The question for CaCo2SnO6 (R32) is at which pressure its volume per atom reaches 9.40 Å³, within 0.02 Å³. We are answering it with PBEsol calculations in VASP. The available settings are 0, 3, 6 and 9 GPa, and nothing in between can be run.

At 3 GPa, the starting point, the result is 9.65 Å³. Our current value is too high, and pressure lowers the volume per atom. That tells us which side to search, so the next setting was 9 GPa, giving 9.39 Å³.

This is close enough to the target of 9.40 Å³, and we stop after two runs. By interpolation between the runs, exactly 9.40 Å³ lies at about 8.77 GPa.